# Crystals of space group Cm: selection by shear modulus

Which of 15 crystals of space group Cm has a shear modulus of 27.42 GPa, within 5.00 GPa? The shear modulus is calculated for one candidate at a time with PET-MAD-S 1.6 in UPET 0.3.1. Values of the mean nearest-neighbour distance from earlier calculations are given for each candidate in the table below.

```
candidate    mean nearest-neighbour distance (Å)
Si7C5                                      1.867
Cd2PbTe2Se                                 2.776
Ga5AsPN3                                   2.049
GaIn3Sb2As2                                2.601
Ge7SnPb4                                   2.631
Li4La4SiGe5                                2.741
Hf3NbC2N2                                  2.248
Si5GePbC5                                  1.959
Si5GeSn2                                   2.447
Al5Sb2As3                                  2.509
Cd6Te5Se                                   2.766
Sc3AlInN5                                  2.162
Al3Ga3As2P4                                2.382
Al2GaIn2N5                                 1.954
Cd6TeSeS4                                  2.697
```

Among crystals of space group Cm, a larger mean nearest-neighbour distance has mostly gone with a lower shear modulus in earlier results, and the choice is guided by this.

1. For Hf3NbC2N2, the first candidate, the shear modulus comes out at 152.82 GPa.
2. The result exceeds the target. The next candidate is therefore Cd2PbTe2Se, whose mean nearest-neighbour distance is larger at 2.776 Å, and it yields 11.82 GPa.
3. A linear estimate from the last two results places the target near a mean nearest-neighbour distance of 2.718 Å. The closest remaining candidate is Cd6TeSeS4, at 2.697 Å, which yields 29.81 GPa.

That result is within the tolerance, and this crystal is therefore the one sought.